Finding the strain along [010] under uniaxial stress that gives Ba3Ti2SnO9 (Cmm2) a desired volume per atom

For Ba3Ti2SnO9 (Cmm2), the strain along [010] under uniaxial stress is sought at which its volume per atom comes to 13.312 Å³, within 0.010 Å³, by means of r2SCAN calculations performed with VASP 6.6.1. Calculations are available only at -1.2, 0, +1.2 and +2.4 %, so the answer can be given only in terms of these settings.

Starting at 0 %, the first run returns 13.378 Å³.

The value obtained so far is too high, and since stretching a crystal usually gives it more volume, the next run was placed at −1.2 %, which gave 13.309 Å³.

No further calculation is required, as this result already lies within the tolerance.

Between the runs already made, the value of exactly 13.312 Å³ would be reached at roughly −1.15 %, according to an interpolation.